# Finding the biaxial strain in the (110) plane that gives KLi2BN2 (I4/mmm) a chosen static permittivity

We look for the biaxial strain in the (110) plane at which KLi2BN2 (I4/mmm) has a static permittivity of 11.08. A result within 0.07 of this counts as a match. All runs use LDA in VASP 6.6.1. We cannot choose any setting we like here. The only ones we can run are 0, +0.5, +1 and +1.5 %.

We begin at +1.5 %. This first run gives 12.38.

With +1 %, the next run gives 11.92. We chose this setting because the first run, made at one end of the range, gave a value that was too high, which leaves only the settings on one side.

A linear estimate from the last two runs puts the target at about +0.09 %. The nearest setting we can use is 0 %, which gives 11.08.

That result lies within the tolerance, and we can stop here. The search took three runs.